We search 10 crystals of space group Pmm2 for a formation energy of -0.4773 eV/atom within 0.1000 eV/atom, calculating each candidate separately with PBE in VASP.

We already know the mean atomic mass of every candidate, as the following table shows.

```json
[
  {"candidate": "BaCaTi2O6", "mean atomic mass (u)": 36.91},
  {"candidate": "Ba2NbSnO6", "mean atomic mass (u)": 58.23},
  {"candidate": "In4As3P", "mean atomic mass (u)": 89.38},
  {"candidate": "GaCuAg5Sn", "mean atomic mass (u)": 98.92},
  {"candidate": "NiAg5Sn2", "mean atomic mass (u)": 104.43},
  {"candidate": "Al2Ga2PN3", "mean atomic mass (u)": 33.30},
  {"candidate": "Hf2TiNbSi8", "mean atomic mass (u)": 60.20},
  {"candidate": "Al2SbAs", "mean atomic mass (u)": 62.66},
  {"candidate": "Sc2Ga2SbAsP2", "mean atomic mass (u)": 61.00},
  {"candidate": "Ga3Ag3Sn2", "mean atomic mass (u)": 96.27}
]
```

The search draws on a trend from earlier results: crystals of space group Pmm2 with a higher mean atomic mass mostly have a higher formation energy.

1. NiAg5Sn2 comes first and gives a formation energy of 0.0230 eV/atom.
2. That is too high, so the next candidate has a lower mean atomic mass: In4As3P, at 89.38 u. It gives -0.2340 eV/atom.
3. Too high, so we choose Al2SbAs, whose mean atomic mass is lower at 62.66 u. Its result is -0.2987 eV/atom.
4. To bring the value down, the next candidate is Hf2TiNbSi8, with a lower mean atomic mass of 60.20 u. It gives -0.5163 eV/atom.

With this result inside the tolerance, the search is complete.